The task was to find, by calculation with PBE in GPAW, the biaxial strain in the (001) plane at which Ge2N2O (Cmc2_1) has a mean nearest-neighbour distance of 1.8186 Å within 0.0005 Å. Keep in mind that we can run it at 0, +1, +2 and +3 %, and at no other setting.

The first setting tried was 0 %, and it gave 1.8164 Å.

Up to now the value is too low. It is known that stretching a crystal usually moves its atoms apart. Following that, the search moves on to +2 %, where the result is 1.8219 Å.

A linear estimate from the last two runs gives about +0.8 %. The next run was therefore at +1 %, the nearest available setting, with a result of 1.8189 Å.

That meets the target within the tolerance, so there was no need to go further. In all, the search used three runs.

The table below lists every run from the steps above, in the order they were done.

```json
[
  {"strain (%)": 0, "mean nearest-neighbour distance (Å)": 1.8164},
  {"strain (%)": 2, "mean nearest-neighbour distance (Å)": 1.8219},
  {"strain (%)": 1, "mean nearest-neighbour distance (Å)": 1.8189}
]
```